Calculations with PBE in VASP 6.6.1 are used to find the share of S replaced by Te at which HfSO5 (Pnma) has a mean nearest-neighbour distance of 1.71 Å, to within 0.01 Å. Calculations are available for 0, 25, 50, 75 and 100 % only.

A first run at 75 % gives 1.80 Å. As the result is too high and its dependence on the setting is not yet known, 25 % is tried as a second point. It yields 1.67 Å. Linear estimation from the last two results gives about 40 %. At 50 %, the nearest setting available, 1.73 Å is obtained. The target of 1.71 Å falls between the results for 25 % and 50 %, which are adjacent settings, yet neither result is within the tolerance. 50 % comes closest, at 1.73 Å. A straight line between the two results gives about 42 %.